### Volume per atom of Co5Cu (P-3m1) as a function of biaxial strain in the (0001) plane, and where it meets the target

We want to know at which biaxial strain in the (0001) plane the volume per atom of Co5Cu (P-3m1) comes to 11.329 Å³, give or take 0.020 Å³. The calculations were done with MEAM in LAMMPS. I should say that runs are possible at -1.6, -0.8, 0, +0.8 and +1.6 % and at nothing in between.

Starting at 0 %, the result was 11.227 Å³. The value so far is too low. Since stretching a crystal usually gives it more volume, the next setting belongs on the side that corrects this, so I tried +0.8 %, which gives 11.329 Å³. That meets the target within the tolerance, so there was no need to go further. In all, the search used two runs.